## Maximum zone-centre phonon frequency without LO shift of PtSe2 (CdI2 type) as a function of biaxial strain in the (0001) plane

The aim here is to find the biaxial strain in the (0001) plane at which PtSe2 (CdI2 type) has a maximum zone-centre phonon frequency without LO shift of 218.30 cm⁻¹, give or take 0.40 cm⁻¹. Each run uses LDA in SIESTA 5.4.2. Runs can be done only at 0, +1, +2 and +3 %, and at no other settings.

The first run, at 0 %, gives 224.66 cm⁻¹. Run one used an extreme setting, and its value was too high. That leaves settings on one side only, and +1 % comes next, giving 222.22 cm⁻¹. By a linear estimate from the last two points, the target sits at about +2.6 %. The run at +3 %, the closest available, gives 215.74 cm⁻¹. A linear estimate from the last two runs points to about +2.2 %. The closest setting we can use is +2 %, and it gives 218.55 cm⁻¹. Close enough to 218.30 cm⁻¹, so no further runs are needed.